We have 13 films with (100) faces that contain silicon and want one with a work function of 4.85 eV, give or take 0.07 eV. The work function is calculated with PBE, using Quantum ESPRESSO 7.5, for one crystal at a time. From earlier calculations we already know the mean nearest-neighbour distance of every candidate. These values are collected in the following table.

| candidate | crystal structure | film | mean nearest-neighbour distance (Å) |
|---|---|---|---|
| TiMoSi2(100) | Pmn2_1 | 7.9 Å | 2.445 |
| ScNi2Si2(100) | I4/mmm | 3.8 Å | 2.306 |
| LaCoSi(100) | P4/nmm | 6.1 Å | 2.482 |
| CaMnSi(100) | P4/nmm | 3.9 Å | 2.556 |
| LaPd2Si2(100) | I4/mmm | 6.5 Å | 2.583 |
| NiSi(100) | Pnma | 7.8 Å | 2.285 |
| TiSi(100) | Cmmm | 3.6 Å | 2.666 |
| MnCoSi(100) | Pnma | 11.4 Å | 2.320 |
| Hf4ZnSi(100) | I422 | 9.9 Å | 2.716 |
| LaScSi(100) | I4/mmm | 4.3 Å | 2.803 |
| SrZnPdSi2(100) | I-4m2 | 4.3 Å | 2.530 |
| TiTaSi3Ge(100) | C2 | 4.3 Å | 2.536 |
| TiPtSiGe(100) | Pmn2_1 | 7.2 Å | 2.511 |

We can use what is known about films with (100) faces that contain silicon. In earlier results, those with a larger mean nearest-neighbour distance mostly had a smaller work function, and we choose the next candidate accordingly.

Our first calculation is for SrZnPdSi2(100), with a result of 3.11 eV. To bring the result up, we pick a crystal with a smaller mean nearest-neighbour distance, namely NiSi(100) at 2.285 Å. The calculation gives 4.83 eV. So this crystal fits the target within the tolerance, and we stop here.